We look for a crystal among 11 crystals of three elements with an elastic constant C33 of 299 GPa. A result within 10 GPa counts. Each candidate is calculated on its own with PBE in SIESTA 5.4.2.

The table below lists the mean nearest-neighbour distance of each candidate. These values come from earlier calculations.

| candidate | mean nearest-neighbour distance (Å) |
|---|---|
| NaCdO2 (P4/mmm) | 2.30 |
| ScAuF4 (R-3m) | 2.18 |
| TiSiC2 (R3m) | 1.95 |
| Li6ScPb (R-3m) | 2.83 |
| ZnCuSe2 (R3m) | 2.46 |
| HfTaC2 (P4/mmm) | 2.27 |
| CdHgS2 (P-4m2) | 2.56 |
| ScIn3O6 (R3) | 2.14 |
| Al3SbAs2 (P3m1) | 2.52 |
| Au2BrCl (P4/mmm) | 3.00 |
| MgHgS2 (P-4m2) | 2.50 |

The choice was guided by earlier results for crystals of three elements. In that group, those with a larger mean nearest-neighbour distance mostly have a lower elastic constant C33.

1. The first candidate is Al3SbAs2. Its elastic constant C33 comes out as 124 GPa.
2. This is too low. So we pick a crystal with a smaller mean nearest-neighbour distance: ScAuF4, with 2.18 Å. It gives 125 GPa.
3. That value is too low. We move to a smaller mean nearest-neighbour distance and take TiSiC2, whose mean nearest-neighbour distance is 1.95 Å. The result is 357 GPa.
4. The result is above the target. The next candidate should have a larger mean nearest-neighbour distance. We choose ScIn3O6, at 2.14 Å. It gives 200 GPa.

The closest result was TiSiC2's, at 357 GPa. It is still outside the range where the wanted crystal should be. That range is 1.95 Å to 2.14 Å for the mean nearest-neighbour distance, based on the results so far and the search rule. No untried candidate falls inside it, so the search ends here.